Tuning the lattice parameter a of CoMo2 (fluorite) by pressure

Goal: find the pressure at which the lattice parameter a of CoMo2 (fluorite) equals 5.5972 Å to within 0.0060 Å. Method: AM05 calculations in VASP. Only the following settings can be used in a run: 0, 4, 8 and 16 GPa.

Run 1 is at 0 GPa and gives 5.6551 Å. The next run uses 8 GPa and gives 5.5944 Å. This choice follows from two facts: the value so far is too high, and pressure usually shortens the lattice parameters. This lies within the tolerance around the target, and the search is complete after two runs. Exactly 5.5972 Å would lie at about 7.63 GPa, by interpolation between the runs.